## Finding a crystal with a chosen elastic constant C11 among elemental crystals

In this exercise we search among 12 elemental crystals for one whose elastic constant C11 is 136.2 GPa within 10.0 GPa. Each candidate is calculated in turn with SevenNet-l3i5 in SevenNet 0.13.0. From earlier calculations we have the mean nearest-neighbour distance for each candidate. These values are shown below.

| candidate | structure | mean nearest-neighbour distance (Å) |
|---|---|---|
| Al | fcc | 2.856 |
| Tc | hcp | 2.726 |
| In | fcc | 3.393 |
| Sr | bcc | 4.063 |
| S | Pm-3m | 2.572 |
| Ti | hcp | 2.869 |
| Pt | fcc | 2.812 |
| Y | hcp | 3.548 |
| Sr | fcc | 4.263 |
| Ca | bcc | 3.791 |
| Ag | bcc | 2.868 |
| Co | fcc | 2.492 |

Earlier results for elemental crystals show that mean nearest-neighbour distance and elastic constant C11 mostly move in opposite directions, so that a larger mean nearest-neighbour distance tends to go with a smaller value of elastic constant C11. We use this to guide the choice among the candidates. First we calculate Ag and obtain an elastic constant C11 of 78.2 GPa. We are below the target and therefore move to a smaller mean nearest-neighbour distance. For S, at 2.572 Å, we find 67.0 GPa. The step to S went against the rule of thumb and away from the target. The mean nearest-neighbour distance alone does not settle the matter, so we go on. Since the result is too low, we choose Co, whose mean nearest-neighbour distance of 2.492 Å is smaller. The calculation gives 131.9 GPa. The result meets the condition, so this is the crystal sought, found after three runs.